LAMMPS 22 Jul 2025 calculations with Stillinger-Weber guide the search. The target is a density of 6.206 g/cm³ for CdHgS2 (P3m1), within 0.009 g/cm³. We vary the biaxial strain in the (10-10) plane. We restrict the search to the settings we can compute, which are 0, +0.8, +1.6 and +2.4 %.

At 0 % the calculation gives 6.266 g/cm³. Our current result is too high. Because stretching a crystal usually lowers its density, we choose +1.6 % next. That run gives 6.143 g/cm³. We draw a straight line through the last two results. It hits the target near +0.78 %. We run at +0.8 %, the closest setting, and get 6.205 g/cm³. This meets the target of 6.206 g/cm³. The search ends.